### Screening of crystals that contain nickel for a prescribed volume per atom

The question is which of 11 crystals that contain nickel has a volume per atom equal to 9.67 Å³ to within 0.40 Å³. Candidates are calculated one after another with PBE, using VASP 6.6.1. For guidance, the previously known mean atomic mass of each candidate is listed.

| candidate | structure | mean atomic mass (u) |
|---|---|---|
| YMnNi2Pb2 | Amm2 | 113 |
| BaNi2AsP | Cmmm | 72 |
| Co3NiB2 | Fmm2 | 43 |
| YCo6Ni6B6 | R-3m | 45 |
| NiS | wurtzite | 45 |
| Y8In3Ni | P6_3mc | 93 |
| V4NiSn | P4/mcc | 64 |
| Ni21Ge2B6 | Fm-3m | 50 |
| LiNi2Sn | Heusler | 61 |
| NiCu2AuSn4 | P3m1 | 107 |
| Sm2V2Ni3Ge3 | Ibam | 80 |

Earlier results for crystals that contain nickel show that those with a higher mean atomic mass mostly have a larger volume per atom. This guides the choice of candidates.

For Sm2V2Ni3Ge3, the first crystal calculated, the volume per atom comes out as 17.21 Å³. The value is too high. YCo6Ni6B6, with its lower mean atomic mass of 45 u, is calculated next and yields 9.92 Å³. The result agrees with the target of 9.67 Å³ within the tolerance. This crystal is therefore the one sought, found after two runs.